For SiGe (Pmna), we look for the biaxial strain in the (001) plane that brings the band gap to 0.86 eV, within 0.02 eV. The runs are done with TASK in GPAW. The crystal structures had been relaxed with r2SCAN before these calculations. Runs can only be done at -3, -2, -1 and 0 %. Nothing in between is available.

The search begins at 0 %, with a result of 0.97 eV. With the first run at an extreme setting giving too high a value, there was only one way to go, and -1 % was run next, giving 0.87 eV. This lies within the tolerance, and the search ends.